We determine, with LAK in VASP, the biaxial strain in the (001) plane at which LuAu (CsCl type) attains a mean nearest-neighbour distance of 3.0881 Å to within 0.0020 Å. The accessible settings are restricted to 0, +1, +2 and +3 %.

We begin at +3 % and obtain 3.1031 Å.
The value is too high. Since stretching a crystal usually moves its atoms apart, the next setting is +1 %, which gives 3.0743 Å.
A linear estimate from the last two runs points to about +2.0 %. We run the nearest setting, +2 %, and obtain 3.0873 Å.
This is within tolerance, and the search ends.